At which biaxial strain in the (010) plane does the mean nearest-neighbour distance of TiTaSiGe (Pmmm) equal 2.54 Å, within 0.01 Å? The question is answered by PBE calculations in VASP 6.6.1. The admissible settings for a run are limited to -3, -2, -1 and 0 %.

The search begins at 0 %, where the result is 2.60 Å. At this stage the result was too high. It is known that stretching a crystal usually moves its atoms apart. Accordingly, the search moved to −1 %, where the calculated value was 2.57 Å. A straight line through the last two runs reaches the target at about −2.0 %. The nearest available setting, −2 %, gives 2.55 Å. This satisfies the tolerance. In total the search comprised three runs.